Films with (110) faces: a search by electron affinity

We search 11 films with (110) faces for one with an electron affinity of 0.82 eV, allowing 0.10 eV either way. Each candidate is calculated on its own, with HSE06@PBE in GPAW. Before these calculations, the crystal structures had been relaxed with a different method, LDA. Each candidate's band gap is known from earlier calculations, as shown in this table:

| candidate | crystal structure | film | band gap (eV) |
|---|---|---|---|
| Ta2O5(110) | Cmmm | 7.3 Å | 4.7 |
| In3SbP2(110) | – | 12 Å, Sb at the surface | 0.9 |
| PbSe(110) | rock salt | 17.4 Å | 1.0 |
| CaO(110) | rock salt | 13.3 Å | 3.7 |
| GaPO4(110) | C222_1 | 4.8 Å | 6.4 |
| AlAgTe2(110) | I-42d | 13.2 Å | 2.1 |
| Si6AsN5O3(110) | – | 14 Å, As at the surface | 1.5 |
| AlN(110) | zinc blende | 4.6 Å | 2.9 |
| CaF2(110) | fluorite | 9.4 Å | 7.6 |
| SrF2(110) | fluorite | 6.0 Å | 7.2 |
| SrO(110) | rock salt | 9.0 Å | 3.0 |

For films with (110) faces, a larger band gap mostly goes with a smaller electron affinity, as earlier results show. That helps us decide which candidate to try.

1. First we calculate AlAgTe2(110) and get an electron affinity of 3.69 eV.
2. That is too high, so next we try a crystal with a larger band gap: SrF2(110), whose band gap is 7.2 eV. It gives 0.79 eV.

This is the one we were after, with the target of 0.82 eV met, and the search ends after two runs.